Calculations with PBEsol in VASP are used to find the strain along [010] under uniaxial stress for which GeSn3O8 (Cmmm) attains a volume per atom of 11.67 Å³, to within 0.01 Å³. The settings considered here are restricted to -1, 0, +1 and +2 %.

A first calculation at 0 % gives 11.48 Å³. It is known that stretching a crystal usually gives it more volume. With the current value too low, the calculation was therefore repeated at +2 %, which yielded 11.67 Å³. The target is thus reached within the tolerance, and the search was completed after two runs.